The aim here is to find, among 11 crystals that contain aluminium, one with a band gap of 3.28 eV to within 0.10 eV. Each candidate is calculated in turn using HSE06 in VASP. We used crystal structures relaxed earlier with PBE.

Each candidate's mean atomic mass is known in advance, as the following table shows.

\begin{tabular}{lr}
\hline
candidate & mean atomic mass (u) \\
\hline
ScAl2BN4 (P3m1) & 20.7 \\
AlSbO4 (P3\_121) & 35.5 \\
AlInO3 (R32) & 38.0 \\
AlBiO3 (R-3c) & 56.8 \\
YAlIn2N4 (Cmmm) & 50.2 \\
AlBAs2 (P-4m2) & 46.9 \\
YSc2AlO6 (R3) & 30.2 \\
Al3Sb2As (P3m1) & 66.6 \\
BaZrAl2O6 (R32) & 37.9 \\
VAlFe2 (Heusler) & 47.4 \\
AlGaIn2O6 (P-6m2) & 42.2 \\
\hline
\end{tabular}

For crystals that contain aluminium, a higher mean atomic mass has mostly gone along with a smaller band gap in earlier results. That trend guides which candidate to try.

Starting with AlInO3, the calculation gives 3.98 eV. The last result is too high, which points to a crystal with a higher mean atomic mass. For AlGaIn2O6, with 42.2 u, we get 3.22 eV. That makes it the crystal the search was after, and it ends after two runs.